### On the pressure required for a prescribed volume per atom of SiO2 (P3_121)

At which pressure does the volume per atom of SiO2 (P3_121) attain 10.763 Å³, within a tolerance of 0.100 Å³? This question is addressed by PBEsol calculations in VASP. The set of settings at which runs were possible comprises 0, 3, 6 and 9 GPa and no others.

A first calculation is made at 0 GPa, giving 12.899 Å³.

The value obtained so far is too high. Since pressure lowers the volume per atom, the next run used 6 GPa, which gave 11.286 Å³.

A straight line through the last two runs reaches the target at approximately 7.9 GPa. The nearest available setting, 9 GPa, gives 10.793 Å³.

This falls within the tolerance, and the search is accordingly concluded.